Among 12 crystals of three elements, one with a Debye temperature of 453.4 K, within 10.0 K, is sought. Calculations use MACE-MPA-0 in MACE, one candidate per run.

For each candidate, the volume per atom is available from earlier calculations. The values are as follows.

```
candidate          volume per atom (Å³)
Cd2SnO4 (Pbam)                    13.20
Zr5C2O3 (R-3m)                    12.73
Ti2Co3Si4 (P-3m1)                 14.04
AlIn3O6 (R32)                     11.99
Na4PtO4 (I4/m)                    13.86
Li2TiO3 (Immm)                     8.92
TlCuSe2 (P-4m2)                   26.65
TiAlCo2 (P4/mmm)                  12.45
NaLuO2 (I4_1/amd)                 13.00
In2AsP (Ima2)                     28.09
ScTaO4 (Pbcn)                     11.81
Fe5Ni4Pt3 (Pm)                    12.78
```

Earlier results for crystals of three elements show that those with a larger volume per atom mostly have a lower Debye temperature. This guides the choice of the next candidate. Candidate one, ScTaO4, yields 569.3 K. The result is above target. Next is Ti2Co3Si4, with a larger volume per atom of 14.04 Å³, giving 448.4 K. This is close enough to 453.4 K. The crystal sought has been found after two runs.